To find a crystal with a maximum atomic spin moment of 4.5 μB (within 0.1 μB) among 10 films with (001) faces, I ran PBE calculations in CP2K, one candidate after another. I should mention that the crystal structures were relaxed beforehand with PBEsol, not with the method used here.

Earlier calculations already give us the density of states near the Fermi level for every candidate, listed here:

| candidate | crystal structure | film | DOS within 0.2 eV of the Fermi level (states/eV per atom) |
|---|---|---|---|
| MnZn2Se3(001) | – | 8 Å, Zn at the surface | 0.340 |
| Co2Cu3(001) | Immm | 6.1 Å | 0.814 |
| Mg5Mn2Zn3O10(001) | – | 11 Å, Mn at the surface | 0.043 |
| MgMn2AlGe2(001) | – | 12 Å, Mg at the surface | 0.403 |
| Co2Rh(001) | Immm | 3.8 Å | 1.770 |
| AlGaCo(001) | – | 8 Å, Ga at the surface | 0.417 |
| MnAlGe(001) | – | 12 Å, Al at the surface | 0.427 |
| Ni(001) | fcc | 5.2 Å | 1.554 |
| Ga2Fe5B3(001) | – | 7 Å, Ga at the surface | 0.615 |
| Mn2AlGaGe2(001) | – | 12 Å, Ga at the surface | 0.441 |

Earlier results for films with (001) faces show that those with a higher density of states near the Fermi level mostly have a smaller maximum atomic spin moment, and I used that to guide the choice.

The first candidate was Ga2Fe5B3(001), with a maximum atomic spin moment of 2.2 μB. Being below the target, this pointed towards a lower density of states near the Fermi level, so I took Mg5Mn2Zn3O10(001) next, with a density of states near the Fermi level of 0.043 states/eV per atom, and got 4.8 μB. That is too high, so the next candidate had a higher density of states near the Fermi level: MnZn2Se3(001), at 0.340 states/eV per atom. It gave 4.6 μB. So this is the crystal in question, and the search ended after three runs.